# Locating a given band gap among crystals of space group R-3m that contain nitrogen

To identify which of 13 crystals of space group R-3m that contain nitrogen had a band gap of 5.053 eV within 0.100 eV, the candidates were calculated individually with HSE06@PBE in GPAW. The atomic positions and cell shapes were taken from an earlier relaxation with r2SCAN.

The table below gives the known mean atomic mass of each candidate.

| candidate | mean atomic mass (u) |
|---|---|
| Ge5SnN8 | 42.42 |
| NaSbN2 | 43.19 |
| NaTaN2 | 57.99 |
| MgSiN2 | 20.10 |
| CdCN2 | 38.11 |
| RbN3 | 31.87 |
| Ca2NCl | 32.40 |
| SnCN2 | 39.68 |
| Mg2NCl | 24.52 |
| MgCN2 | 16.08 |
| CaCN2 | 20.03 |
| MgGeN2 | 31.24 |
| Ca2BrN | 43.52 |

Earlier results for crystals of space group R-3m that contain nitrogen showed that those with a higher mean atomic mass mostly had a smaller band gap, and this guided the choice of candidates.

1. The first calculation, for CdCN2, yielded 3.544 eV.
2. The value lay below the target, so the search moved to a lower mean atomic mass. For Mg2NCl, with 24.52 u, the calculation gave 3.742 eV.
3. Being too low, the result led to the choice of MgCN2, a crystal with a lower mean atomic mass of 16.08 u, which yielded 5.090 eV.

The crystal was therefore the one sought, and the search concluded.